**Screening of crystals that contain titanium for a prescribed density**

This search determines which of 10 crystals that contain titanium reaches a density of 6.75 g/cm³ within 0.20 g/cm³. The density is obtained with MACE-MPA-0 in MACE 0.3.16, for one candidate per run.

The following table gives the mean atomic mass of every candidate, which is available in advance.

| candidate | mean atomic mass (u) |
|---|---|
| TiVMo6N8 (P-3m1) | 49.16 |
| TiSi2GeO8 (C2) | 25.39 |
| BaCaHfTiO6 (I-4) | 49.98 |
| ZrTiNb2O8 (I-42m) | 37.74 |
| LaTiSe2N (I2_12_12_1) | 71.75 |
| TiSnPb2O6 (I4/m) | 67.70 |
| Ti3NbSi8 (Pmm2) | 38.43 |
| Ti2SiPbO6 (P4/mmm) | 42.70 |
| TiFe2SnH2 (Amm2) | 46.71 |
| TiNb3Ir8 (P-4m2) | 155.36 |

In earlier results for crystals that contain titanium, crystals with a higher mean atomic mass mostly also had a higher density, and this is used to direct the search.

The search begins with TiFe2SnH2, which gives 7.39 g/cm³.

Since the value exceeds the target, the search moves to a lower mean atomic mass. Ti3NbSi8, at 38.43 u, gives 4.41 g/cm³.

Joining the last two results by a straight line gives a mean atomic mass of about 44.93 u for the target. The closest candidate left is Ti2SiPbO6, at 42.70 u, which yields 5.86 g/cm³.

Search terminated without result. From the results so far and the search rule, the sought crystal should have a mean atomic mass between 42.70 u and 46.71 u. None of the untried candidates falls in this interval. Closest value obtained: 7.39 g/cm³, for TiFe2SnH2.